The question is which of 10 crystals that contain magnesium has a minimum direct gap of 1.34 eV, to within 0.10 eV. The minimum direct gap is calculated for one candidate at a time with PBE in GPAW.

Each candidate's mean atomic mass is already on hand and is given in the table below.

| candidate | structure | mean atomic mass (u) |
|---|---|---|
| Mg3ZnO4 | Pm-3m | 25 |
| CaMgPt3O8 | R3m | 60 |
| MgZn2O3 | Cm | 34 |
| Ba3Mg2HgB3O9F3 | R3 | 43 |
| MgZnAl4Se8 | F-43m | 59 |
| MgZnAl4O8 | F-43m | 23 |
| Mg3ZnO4 | P4/mmm | 25 |
| MgPbTeSe | R3m | 110 |
| MgBeS4 | P2_1/c | 27 |
| CaMgF4 | Cmmm | 23 |

Among crystals that contain magnesium, a higher mean atomic mass has mostly gone with a smaller minimum direct gap in earlier results. The search uses this as a guide.

1. The calculation for Ba3Mg2HgB3O9F3, the first candidate, gives 2.89 eV.
2. That is too high, so a crystal with a higher mean atomic mass is next: CaMgPt3O8, whose mean atomic mass is 60 u. It gives 1.39 eV.

This crystal meets the target of 1.34 eV, so no further candidates need checking.